### Dependence of the band gap of ScAl3O6 (P-3m1) on pressure

The aim is to find the pressure at which ScAl3O6 (P-3m1) has a band gap of 4.176 eV within 0.004 eV, using PBE calculations in FLEUR. Runs are available only at 0, 4, 8 and 12 GPa.

At 0 GPa, the starting point, the result is 4.088 eV.

The first result, obtained at the outermost setting, is under the target. All remaining settings therefore lie in one direction, and the next run, with 4 GPa, gives 4.118 eV.

The last two results, joined by a straight line, point to about 11.7 GPa. We run the nearest available setting, 12 GPa, and obtain 4.174 eV.

This meets the target of 4.176 eV within the allowed deviation. No further runs are needed.